### Selection of a crystal with a specified density from crystals of space group P-4m2

The aim was to identify, among 9 crystals of space group P-4m2, a crystal whose density equals 6.9 g/cm³ to within 0.1 g/cm³. Calculations at the PBEsol level were run with the unnamed plane-wave code for one candidate at a time.

The table below gives the previously known mean atomic mass of each candidate.

| candidate | mean atomic mass (u) |
|---|---|
| Ga2BiSb | 117.5 |
| In2BiAs | 128.4 |
| ZnBeTe2 | 82.4 |
| Si2GeC | 35.2 |
| CrPt2W5 | 170.2 |
| ZrHfO4 | 55.6 |
| In2SbP | 95.6 |
| In2SbAs | 106.6 |
| HgCdTe2 | 142.1 |

Since, for crystals of space group P-4m2, a higher mean atomic mass has mostly been accompanied by a higher density in earlier results, candidates are chosen with this in view.

A first calculation for ZnBeTe2 gave 5.5 g/cm³.

A result below the target was obtained, so In2SbP was selected, having a higher mean atomic mass of 95.6 u. The calculation gave 5.3 g/cm³.

The result for In2SbP moved away from the target, contrary to the rule of thumb. The mean atomic mass is therefore not the only factor, and the search was continued. Since the last result was too low, a candidate with a higher mean atomic mass was taken. For In2SbAs (106.6 u), 5.6 g/cm³ was obtained.

A linear estimate from the last two results placed the target at a mean atomic mass of about 154.3 u. The nearest candidate left was HgCdTe2 (142.1 u), which gave 6.9 g/cm³.

This crystal is therefore the one that was sought, and the search is ended.